The question is which of 11 crystals that contain aluminium has a minimum optical phonon frequency of 116.97 cm⁻¹, within 10.00 cm⁻¹. The minimum optical phonon frequency is calculated for one candidate at a time, with PBEsol in VASP 6.6.1. The following table lists the bulk modulus of the candidates. Each value is taken from earlier calculations.

\begin{tabular}{lr}
\hline
candidate & bulk modulus (GPa) \\
\hline
AlGaB2As4 (P-42m) & 95.89 \\
Al4Sb3As (P3m1) & 56.79 \\
Sr2VAlO6 (Fm-3m) & 185.53 \\
Al3Ga3Sb5As (P3m1) & 54.82 \\
Ti3Al2W3 (R32) & 183.45 \\
K2LaAlTe4 (C2/m) & 29.04 \\
CaAl2 (cubic Laves) & 59.27 \\
AlGa2InSb4 (R3m) & 49.24 \\
AlN (P6\_3/mmc) & 214.83 \\
BaAlSiH (P3m1) & 53.49 \\
AlB2PN2 (I-4m2) & 217.31 \\
\hline
\end{tabular}

We use a rule from earlier results for crystals that contain aluminium. In these crystals, the minimum optical phonon frequency mostly rises with the bulk modulus. So a higher bulk modulus points to a higher minimum optical phonon frequency. The first crystal tried is AlN. The result is 271.03 cm⁻¹. Since the result is too high, the next candidate has a lower bulk modulus. It is AlGaB2As4, whose bulk modulus is 95.89 GPa. The calculation gives 103.52 cm⁻¹. The result is too low. The search moves to a higher bulk modulus. The next candidate is Ti3Al2W3, at 183.45 GPa. It yields 70.77 cm⁻¹. With Ti3Al2W3, the value moved the wrong way. The rule of thumb does not hold here. The bulk modulus alone does not decide the result. We continue. Since the result is too low, the next candidate has a higher bulk modulus. It is Sr2VAlO6, whose bulk modulus is 185.53 GPa. The calculation gives 110.03 cm⁻¹. The value meets the target of 116.97 cm⁻¹. The search ends with this crystal.